### Identifying a crystal with a chosen formation energy among crystals of space group Imm2

We search 8 crystals of space group Imm2 for one with a formation energy of -1.9749 eV/atom to within 0.0700 eV/atom, computing each candidate in turn with PBEsol in VASP. Earlier calculations give the mean nearest-neighbour distance of each candidate:

| candidate | mean nearest-neighbour distance (Å) |
|---|---|
| Zn5SeS4 | 2.3298 |
| ZnCd2Hg2Se5 | 2.5891 |
| Al3In2As3P2 | 2.4579 |
| ZrHf2Ti2N5 | 2.1665 |
| Ga2In3As3P2 | 2.4650 |
| Ti3GeO4 | 2.0792 |
| ZrMoP2 | 2.4917 |
| TiTaMo2 | 2.6906 |

Among crystals of space group Imm2, previous calculations indicate that those with a larger mean nearest-neighbour distance tend to have a higher formation energy. The search uses this trend. We start with Ga2In3As3P2, which gives -0.2343 eV/atom. Since the value lies above the target, we choose Ti3GeO4, a crystal with a smaller mean nearest-neighbour distance (2.0792 Å). It returns -2.2446 eV/atom. A linear estimate from the last two results places the target near a mean nearest-neighbour distance of 2.1310 Å. The closest remaining candidate, ZrHf2Ti2N5 at 2.1665 Å, yields -1.9351 eV/atom. No further candidates need to be examined, since this crystal meets the tolerance.